Consider Pt2Sn2SeS7 (Cm). Calculations with SevenNet-l3i5+D3(BJ) in SevenNet are used to find the strain along [100] under uniaxial stress at which its density equals 6.216 g/cm³, to within 0.009 g/cm³. The setting cannot be varied freely here, because results can be obtained at -1.5, 0, +1.5 and +3 % and at no other values.

A first calculation at +3 % yields 6.157 g/cm³. So far the value is too low. Since stretching a crystal usually lowers its density, the next setting should lie on the side that corrects this, and we therefore try +1.5 %, which gives 6.219 g/cm³.

The result lies within the tolerance, and the search for 6.216 g/cm³ is complete after two runs. To hit 6.216 g/cm³ exactly, interpolation between the runs suggests a setting of about +1.57 %.